## Searching crystals that contain arsenic for a target density

Among 10 crystals that contain arsenic, one with a density of 3.77 g/cm³ is sought. The tolerance is 0.10 g/cm³. Candidates are calculated one after the other with r2SCAN+D3(BJ) in GPAW. Each candidate's mean atomic mass is given in the following table.

```
candidate    structure  mean atomic mass (u)
Al3InAs2P2        P3m1                 50.94
Al2BAs2P         I-4m2                 40.93
SrZn2As2         P-3m1                 73.64
Bi5AsTe5Se4       P3m1                138.25
Al2InAs2P        I-4m2                 58.27
Mg2AuAs        Heusler                 80.13
InAs          wurtzite                 94.87
Ca3AsP            Pmm2                 45.23
AlGaInAs3         P3m1                 72.72
Ca2AuAs        Heusler                 88.01
```

The candidates are crystals that contain arsenic. For such crystals that contain arsenic, earlier results link a higher mean atomic mass with a higher density in most cases. The choice relies on this link. The first candidate is Al2BAs2P. Its density comes out at 3.62 g/cm³. The value falls short. A higher mean atomic mass should help. Al3InAs2P2 has 50.94 u and gives 3.73 g/cm³. That is the crystal looked for. No further candidates are needed.